## Worked example: choosing from crystals that contain cadmium by band gap

Worked exercise: from a list of 12 crystals that contain cadmium, identify one with a band gap of 1.1 eV, give or take 0.2 eV. The calculations use SCAN in GPAW and are done one by one. It should be borne in mind that the atomic positions and cell shapes come from a prior relaxation with PBEsol. The mean atomic mass of each candidate is already known and is given in the table below.

```
candidate,structure,mean atomic mass (u)
Cs2CdPbF6,Fm-3m,69.94
Cd4Se3S,P-43m,89.83
Mg2ZnCdSe4,Pm,67.79
Li2CdCl4,spinel,38.30
ZnCd3S4,Pm,66.36
ZnCdHgTe3,P3m1,126.86
Mg2ZnCdS4,Pm,44.33
Cs2CdPbF6,R-3m,69.94
Cd5PbTeSe2S3,Cm,95.91
Cd2AsH,P4/mmm,75.19
ZrCdAu6Se3S3,R3,122.75
CdS,wurtzite,72.23
```

In earlier results for crystals that contain cadmium, those with a higher mean atomic mass have mostly had a smaller band gap, so we choose candidates with this in mind.

For the first candidate, Mg2ZnCdS4, we obtain a band gap of 2.6 eV. The result is above the target. The next candidate should have a higher mean atomic mass, and Cs2CdPbF6 (Fm-3m), at 69.94 u, gives 4.1 eV. With Cs2CdPbF6 (Fm-3m) the value has moved the wrong way, which shows that the mean atomic mass is not the only factor. We carry on with the search. Since the value is too high, we choose ZnCdHgTe3, with a higher mean atomic mass of 126.86 u, and obtain 0.3 eV. Drawing a straight line through the two most recent results, we expect the target near a mean atomic mass of 114.88 u. The closest remaining candidate is ZrCdAu6Se3S3, at 122.75 u, which yields 0.4 eV. The target has not been reached, and so the next choice is Cd4Se3S, with a lower mean atomic mass (89.83 u). This gives 1.1 eV. This is the crystal we were looking for, so the search ends here.